At what strain along [010] under uniaxial stress does the mean nearest-neighbour distance of TaNbCN (Pmm2) reach 2.2515 Å, within 0.0010 Å? This is determined by calculations with PET-OMat-S in UPET 0.3.1. Runs can be carried out at the following settings only: -2, -1, 0, +1 and +2 %.

Starting at 0 %, the result is 2.2374 Å.
The value obtained is too low. Physically, stretching a crystal usually moves its atoms apart. The search accordingly proceeds to +1 %, with a result of 2.2447 Å.
A linear estimate through the two latest runs gives about +1.9 %. The run at the nearest setting, +2 %, yields 2.2522 Å.
This value meets the tolerance, and no further runs are needed.